Calculations with PBEsol in the unnamed plane-wave code were used to find the strain along [0001] under uniaxial stress at which the volume per atom of SiC (R3m) came to 10.393 Å³, to within 0.009 Å³. Runs were available for -0.75, 0, +0.75 and +1.5 %, and only for these.

At +1.5 %, the starting point, the result was 10.462 Å³.

The result up to this point was too high, and stretching a crystal usually gives it more volume. The search accordingly moved to +0.75 %, where the value was 10.398 Å³.

The search ended here, since the result was within the tolerance.